Which of the crystals of two elements has the Debye temperature we are after?

Among 13 crystals of two elements, we calculate the Debye temperature of one candidate at a time with PBEsol in the unnamed code, looking for one within 10.00 K of 267.64 K. Previous calculations provide a starting point: the mean nearest-neighbour distance of each candidate, shown here.

```json
[
  {"candidate": "InAu2 (I4/mmm)", "mean nearest-neighbour distance (Å)": 2.82},
  {"candidate": "InAg5 (P-62m)", "mean nearest-neighbour distance (Å)": 2.90},
  {"candidate": "NbMo (CsCl type)", "mean nearest-neighbour distance (Å)": 2.77},
  {"candidate": "Ga3In5 (Fmmm)", "mean nearest-neighbour distance (Å)": 3.07},
  {"candidate": "Pd2Pt7 (P-31m)", "mean nearest-neighbour distance (Å)": 2.75},
  {"candidate": "Hf2Ta3 (C2/m)", "mean nearest-neighbour distance (Å)": 2.85},
  {"candidate": "ThBi (NiAs type)", "mean nearest-neighbour distance (Å)": 3.24},
  {"candidate": "TaIr (P4/mmm)", "mean nearest-neighbour distance (Å)": 2.78},
  {"candidate": "InAs (zinc blende)", "mean nearest-neighbour distance (Å)": 2.64},
  {"candidate": "ThBi (CsCl type)", "mean nearest-neighbour distance (Å)": 3.37},
  {"candidate": "Sc3O (P6_322)", "mean nearest-neighbour distance (Å)": 2.22},
  {"candidate": "Nb8Sn (I4/mmm)", "mean nearest-neighbour distance (Å)": 2.81},
  {"candidate": "PdRu (P-3m1)", "mean nearest-neighbour distance (Å)": 2.63}
]
```

Earlier results for crystals of two elements offer a useful guide: those with a larger mean nearest-neighbour distance mostly have a lower Debye temperature.

The first candidate is ThBi (CsCl type), with a Debye temperature of 171.36 K. Since the value falls short, we look for a smaller mean nearest-neighbour distance and choose Ga3In5, with 3.07 Å. Its result is 128.84 K. With Ga3In5, the value moved away from the target rather than toward it. The mean nearest-neighbour distance is a guide, not the whole answer, so we carry on. Since the value falls short, we look for a smaller mean nearest-neighbour distance and choose Pd2Pt7, with 2.75 Å. Its result is 258.22 K. That matches the target of 267.64 K, so this crystal is the one the search was after.